# A scan over the share of Ni replaced by Pt to reach a wanted mean nearest-neighbour distance for NiSe2 (CdI2 type)

The question here is at which share of Ni replaced by Pt the mean nearest-neighbour distance of NiSe2 (CdI2 type) reaches 2.3790 Å, within 0.0070 Å. We answer it with r2SCAN+D3(BJ) calculations in the unnamed code. Runs can be done at 0, 33.3, 66.7 and 100 %, but not at any setting in between or beyond.

The first run, at 66.7 %, gives 2.4292 Å.

That is too high, and one run does not show which way to go, so a second run is made at 0 %. It gives 2.3804 Å.

That meets the target of 2.3790 Å. The search is complete after two runs.